The question addressed is which biaxial strain in the (010) plane brings the minimum direct gap of Mg2ZnO3 (C2/m) to 5.147 eV, within 0.009 eV. Answers are obtained from HSE06@PBE calculations carried out in GPAW. The calculations were performed on structures that had been relaxed with PBE beforehand. Within this study, a crystal can be evaluated at -3, -2, -1 and 0 % only.

Starting at 0 %, one obtains 5.010 eV. The first run used the extreme setting, and the value it gave is too low. Only settings on one side of the range remain, so −1 % is tried next. It gives 5.092 eV.

A straight line through the last two results reaches the target at about −1.7 %. The nearest available setting, −2 %, gives 5.142 eV. With this result inside the tolerance, the search is complete after three runs.